Problem: find the biaxial strain in the (001) plane for which the volume per atom of Al2Os (I4/mmm) is 13.936 Å³, within 0.030 Å³. Method: calculations with PBE, carried out in the unnamed code. Runs are possible at -1.6, -0.8, 0, +0.8 and +1.6 % and at no other setting.

We start at +1.6 %. The result is 14.393 Å³.

The value so far is too high. Since stretching a crystal usually gives it more volume, the next setting to try is +0.8 %, which gives 14.237 Å³.

The linear estimate from the last two runs is about -0.74 %. The closest setting we can use is -0.8 %, and there the result is 13.941 Å³.

No more runs are needed, since this result is within the tolerance of the target.